# Matching a target work function within films with (110) faces

The aim is to find, among 14 films with (110) faces, a crystal with a work function of 4.886 eV, to within 0.040 eV. Each candidate is calculated in turn with PBEsol in GPAW 26.7.0.

Earlier calculations supply the following mean nearest-neighbour distances for the candidates.

| candidate | crystal structure | film | mean nearest-neighbour distance (Å) |
|---|---|---|---|
| TaAl(110) | P4/mmm | 7.9 Å | 2.774 |
| MnInNi2(110) | Heusler | 8.4 Å | 2.493 |
| TaNbP2(110) | Pmm2 | 3.5 Å | 2.447 |
| InAu(110) | P4/mmm | 15.6 Å | 2.922 |
| AlCo(110) | CsCl type | 6.0 Å | 2.421 |
| Ca(110) | fcc | 13.5 Å | 3.793 |
| MgNi(110) | CsCl type | 8.5 Å | 2.558 |
| CrAlCo2(110) | Heusler | 4.0 Å | 2.284 |
| FeCoSi(110) | – | 8 Å, Fe at the surface | 2.267 |
| Ta5Nb9Ag6(110) | – | 12 Å, Ag at the surface | 2.764 |
| W3Mo2Si10(110) | – | 11 Å, Mo at the surface | 2.540 |
| NiRu3(110) | Pmmm | 6.5 Å | 2.542 |
| WMoSi3Ge(110) | P4mm | 6.8 Å | 2.538 |
| WMoSi4(110) | Cmme | 7.8 Å | 2.465 |

Among films with (110) faces, a larger mean nearest-neighbour distance has mostly gone with a smaller work function in earlier results. This guides which candidate I try next.

The first candidate is CrAlCo2(110), and its work function comes out as 4.932 eV.

The result is above the target. Next is TaNbP2(110), whose mean nearest-neighbour distance is larger at 2.447 Å. It gives 4.338 eV.

Since the value falls short, I move to a smaller mean nearest-neighbour distance and choose AlCo(110) (2.421 Å). The result is 4.912 eV.

This crystal meets the target, which ends the search after three runs.